Search over biaxial strain in the (001) plane for the wanted volume per atom of Ni2SiGe (P2_1/m)

This part of the work searches over biaxial strain in the (001) plane for Ni2SiGe (P2_1/m) until its volume per atom matches 13.099 Å³ to within 0.020 Å³, using MACE-MPA-0 calculations in MACE. The available settings are -1, 0, +1 and +2 %, and nothing in between can be run.

First up is the run at 0 %, which gives 12.894 Å³. Our current value is too low, and stretching a crystal usually gives it more volume. That tells us which side to search, so the next setting was +2 %, giving 13.101 Å³. With that inside the tolerance, we can stop. The search used two runs altogether. By interpolation between the runs, exactly 13.099 Å³ lies at about +1.98 %.